**Data for crystals of two elements: locating a given Drude plasma energy**

Which of 12 crystals of two elements has a Drude plasma energy of 5.20 eV, within 0.10 eV? To answer this, the Drude plasma energy is calculated for one candidate at a time with r2SCAN in the unnamed plane-wave code.

Values of the Fermi velocity for all candidates, obtained in earlier calculations, are collected in the table below.

| candidate | structure | mean Fermi velocity (×10⁵ m/s) |
|---|---|---|
| CuPt3 | I4/mmm | 2.7 |
| TiMo | P2_1/m | 3.5 |
| TiAl3 | Cmmm | 4.8 |
| SnP | I4mm | 14.1 |
| NiSi2 | fluorite | 6.6 |
| NbMo | P2_1/m | 6.6 |
| Au2Pt | Immm | 8.4 |
| Ta2W | P-3m1 | 4.8 |
| CuPt3 | Cmmm | 5.3 |
| AgPt3 | I4/mmm | 2.9 |
| Co2P | antifluorite | 5.7 |
| TiN | rock salt | 7.3 |

In earlier results for crystals of two elements, a higher Drude plasma energy was mostly found where the Fermi velocity was higher. This relation, limited to crystals of two elements, is used to select candidates.

For Ta2W, the first candidate, the Drude plasma energy comes out at 6.82 eV. Since the result exceeds the target, CuPt3 (I4/mmm) is chosen next for its lower Fermi velocity of 2.7 ×10⁵ m/s. Its value is 5.02 eV. A linear estimate based on the last two results puts the required Fermi velocity at about 2.9 ×10⁵ m/s. The nearest candidate left is AgPt3, with 2.9 ×10⁵ m/s, and the calculation gives 5.21 eV. Being within the tolerance, this crystal satisfies the search, and no further candidates are examined.